## Finding a crystal with a given formation energy among crystals that contain barium

The question was which of 12 crystals that contain barium came to a formation energy of −3.759 eV/atom, within 0.100 eV/atom. Candidates were calculated one after the other with r2SCAN in VASP.

Known from previous calculations, the mean nearest-neighbour distance of the candidates was as follows.

```
candidate            mean nearest-neighbour distance (Å)
BaSrBi2O6 (Cm)                                      2.24
BaAg2GeSe2S2 (Fmm2)                                 2.50
BaSn2AsP (P4mm)                                     2.80
Ba3HfTiO7 (I4mm)                                    2.20
BaCaHf2O6 (I4mm)                                    2.16
BaSc2B2O7 (R32)                                     1.62
BaSrHf2O6 (I-42m)                                   2.21
BaSrO4 (P4/mmm)                                     1.88
Ba3Al2Sn2 (Immm)                                    3.09
BaSrZr2O6 (Pmma)                                    2.21
Ba2YNbO6 (Fm-3m)                                    2.22
BaMg2O3 (Immm)                                      2.15
```

The next candidate was chosen using earlier results for crystals that contain barium, in which a larger mean nearest-neighbour distance mostly came with a higher formation energy. Started with Ba3Al2Sn2, which gave −0.642 eV/atom. The last result was above the target. Next was BaCaHf2O6, chosen for its smaller mean nearest-neighbour distance of 2.16 Å, and it gave −3.678 eV/atom. That matched the target of −3.759 eV/atom within the tolerance, and the search among crystals stopped here.